For BeTe (zinc blende) we search for the biaxial strain in the (110) plane that gives a minimum direct gap of 3.834 eV within 0.030 eV. Each run is an SCAN calculation in VASP. Calculations can be done at 0, +1.2, +2.4 and +3.6 %, and at no other setting.

A first calculation at 0 % yields 3.981 eV.

With the first run at an end of the range and its value too high, there is just one side left to search. Next in line is +1.2 %, giving 3.826 eV. This is within the tolerance, and the search is complete after two runs.